A set mean nearest-neighbour distance sought among crystals that contain hafnium

Task: find which of 14 crystals that contain hafnium had a mean nearest-neighbour distance of 2.0601 Å, within 0.0300 Å. The mean nearest-neighbour distance was calculated with PET-OMAD-S in UPET, one candidate at a time. Listed below is the mean atomic mass of each candidate, known in advance.

<table>
<tr><th>candidate</th><th>mean atomic mass (u)</th></tr>
<tr><td>HfTi2MoN2 (Imm2)</td><td>66.36</td></tr>
<tr><td>HfTi2W3N6 (P3m1)</td><td>75.82</td></tr>
<tr><td>Hf2TiMoSi4 (Pmmm)</td><td>76.64</td></tr>
<tr><td>HfW3C2 (P6_3/mmc)</td><td>125.67</td></tr>
<tr><td>HfSi2GeO8 (P3)</td><td>36.27</td></tr>
<tr><td>HfSnO4 (P-4m2)</td><td>60.20</td></tr>
<tr><td>BaSrHf2O6 (Imm2)</td><td>67.79</td></tr>
<tr><td>HfN (WC type)</td><td>96.25</td></tr>
<tr><td>Hf3Sb2S3 (P-62m)</td><td>109.40</td></tr>
<tr><td>HfSi3Ge2N8 (Pm)</td><td>37.15</td></tr>
<tr><td>HfTiNb2Si4 (Pm)</td><td>65.56</td></tr>
<tr><td>HfGeO4 (I4_1/a)</td><td>52.52</td></tr>
<tr><td>HfSi (Cmcm)</td><td>103.29</td></tr>
<tr><td>HfMoCN (P-3m1)</td><td>75.11</td></tr>
</table>

The next candidate was chosen using earlier results for crystals that contain hafnium, in which a higher mean atomic mass mostly came with a larger mean nearest-neighbour distance. The first crystal calculated was HfSi3Ge2N8, with a result of 1.7783 Å. To bring the value up toward the target, a higher mean atomic mass was tried: HfSnO4, at 60.20 u, which gave 2.0351 Å. The run on HfSnO4 gave 2.0351 Å, which met the target of 2.0601 Å. Search complete after two runs.